Target: mean nearest-neighbour distance of GaAlN2 (P3m1) equal to 1.917 Å, within 0.001 Å. The biaxial strain in the (0001) plane needed is found from PBE calculations in VASP 6.6.1. Calculations can be carried out at -1.5, -1, -0.5 and 0 % and at no other settings.

The first run is made at 0 %. Result: 1.925 Å. Result so far: too high. It is known that stretching a crystal usually moves its atoms apart. Accordingly, -0.5 % was run next and gave 1.921 Å. A straight line through the last two runs reaches the target at about -1.00 %. The nearest available setting, -1 %, gives 1.917 Å. This falls within the tolerance, so no further settings were tried.